Finding the share of Pb replaced by Ta at which SiGe4Pb3 (P-43m) reaches a target volume per atom

To find the share of Pb replaced by Ta at which the volume per atom of SiGe4Pb3 (P-43m) is 28.183 Å³, within 0.300 Å³, I ran a series of calculations with PBE in GPAW. I should add that I can only run the calculations at 0, 33.3, 66.7 and 100 % and at nothing in between.

The first run, at 66.7 %, gave 26.742 Å³.

Since the result was too low and one point alone gives no direction, I added a run at 33.3 %, which came out at 28.052 Å³.

Since this lies within the tolerance, the search was complete after two runs.